This part of the data set looks for a crystal among 17 crystals of four elements whose maximum zone-centre phonon frequency without LO shift is 250.4 cm⁻¹, to within 20.0 cm⁻¹. Candidates are calculated one after the other with PBE in Quantum ESPRESSO 7.5.

The table below shows the bulk modulus of every candidate, as known from earlier calculations.

```
candidate           bulk modulus (GPa)
ZnAlInS4 (R3m)                   73.95
Y2ScInN4 (C2/m)                 165.29
AlGaSbP (Pmm2)                   59.74
RbKMg2F6 (Fm-3m)                 65.53
Ti2AlCuO6 (R3)                  188.86
Sr2AgAuBi2 (P-6m2)               37.45
Al2B3PN4 (Imm2)                 226.58
Mg2Cd2Te3Se (Amm2)               36.42
KAgSiF6 (F-43m)                  38.59
MgZn4CdO6 (Cm)                  120.12
RbKCd2F6 (Fm-3m)                 54.87
ScAl2In3N6 (P31m)               144.15
Y2GaInN4 (P-42m)                120.89
TaNbAl2Fe4 (R-3m)               209.60
YScInN3 (I4mm)                  160.86
Li2AlGaO4 (C2/m)                132.18
ZnCdSeS (P3m1)                   52.33
```

The choice of candidates followed a trend seen in earlier results for crystals of four elements, where a higher bulk modulus mostly comes with a higher maximum zone-centre phonon frequency without LO shift.

1. Calculating YScInN3 first yields a maximum zone-centre phonon frequency without LO shift of 559.6 cm⁻¹.
2. That result is too high, so the next candidate is a crystal with a lower bulk modulus: RbKMg2F6, whose bulk modulus is 65.53 GPa. It gives 453.4 cm⁻¹.
3. The result is too high. A crystal with a lower bulk modulus is chosen next, namely Mg2Cd2Te3Se, with 36.42 GPa, and the calculation gives 261.2 cm⁻¹.

With this the search ended, since this crystal meets the target of 250.4 cm⁻¹, after three runs in total.